The exercise asked at which pressure the minimum direct gap of SiO2 (I-42d) reached 6.0 eV, within 0.1 eV. Calculations with PBE in Quantum ESPRESSO 7.5 were used to answer it. Runs could be carried out only at 0, 2.5, 5 and 7.5 GPa, so the search was restricted to these settings.

At 0 GPa, the first calculation gave 5.8 eV.

With the first run at the end of the available range and its result too low, every remaining candidate lay on one side. We took 5 GPa next and obtained 6.3 eV.

Drawing a straight line through the last two results, we estimated the target at about 2.0 GPa. We ran at 2.5 GPa, the nearest available setting, and obtained 6.1 eV.

The result was close enough to 6.0 eV, within the tolerance, and the search stopped here.